The question is which of 8 crystals of space group Pm that contain oxygen has a band gap of 3.7 eV, within 0.1 eV. It is answered by calculating the band gap of the candidates one by one, with r2SCAN in GPAW 26.7.0. Before these calculations, the crystal structures had been relaxed with PBE. For all candidates, the mean atomic mass is known in advance. It is given in the table below.

| candidate | mean atomic mass (u) |
|---|---|
| Li2H2SO | 10.7 |
| Ag2H2SO | 44.3 |
| Li6WSiO8 | 23.8 |
| Si2GePbO8 | 38.7 |
| WSi2GeO8 | 36.7 |
| Li6MoSiO8 | 18.4 |
| BaSrTi2O6 | 41.7 |
| Mg2GeSnO4 | 38.0 |

Among crystals of space group Pm that contain oxygen, a higher mean atomic mass has mostly been found together with a smaller band gap in earlier results. The search is guided by this rule. The first candidate is Mg2GeSnO4, for which a band gap of 2.0 eV is obtained. The value is too low. The next candidate is therefore Li6MoSiO8, whose mean atomic mass of 18.4 u is lower, and 2.9 eV is found for it. This result is too low, so a crystal with a lower mean atomic mass is chosen next: Li2H2SO, whose mean atomic mass is 10.7 u. It gives 3.7 eV. This result lies within the tolerance, and the search among the crystals is stopped here after three runs.